### Searching crystals that contain carbon for a given shear modulus

Which of 11 crystals that contain carbon has a shear modulus of 147.03 GPa, within 4.00 GPa? This is answered by calculating the shear modulus of one candidate at a time, with PET-OMat-S in UPET.

For each candidate, the formation energy is already known from previous calculations. These values are listed below.

| candidate | formation energy (eV/atom) |
|---|---|
| Zr7HfC6N2 (C2/m) | −1.195 |
| Ta4NbWCN5 (Pm) | −0.932 |
| TaGeC2 (R3m) | 0.333 |
| Zr2NbCN2 (Immm) | −1.322 |
| LaCeB8C4 (I4/mmm) | −0.009 |
| ZrHfCN (P4/mmm) | −1.430 |
| HfTi3C4 (C2/m) | −0.865 |
| TiCrSiC3 (P3m1) | 0.089 |
| Ti4AlCdC2 (P-6m2) | −0.658 |
| Si3SnC4 (P3m1) | 0.125 |
| TiWCN (P2/m) | −0.674 |

Among crystals that contain carbon, earlier results suggest that the shear modulus mostly falls as the formation energy rises. The search uses this to choose the next candidate. For the first candidate, Si3SnC4, the calculation gives 141.00 GPa. That is below the target. The next candidate therefore has a lower formation energy: LaCeB8C4, at −0.009 eV/atom, which gives 93.69 GPa. Against the rule of thumb, the result moved away from the target with LaCeB8C4. The formation energy does not account for everything, so the search goes on. To bring the result up, the search picks a crystal with a lower formation energy: HfTi3C4 (−0.865 eV/atom). It gives 155.47 GPa. A linear estimate from the last two results places the target near a formation energy of −0.748 eV/atom. The closest remaining candidate is TiWCN, at −0.674 eV/atom. It gives 144.91 GPa. With this result the search is complete. It took four runs in total.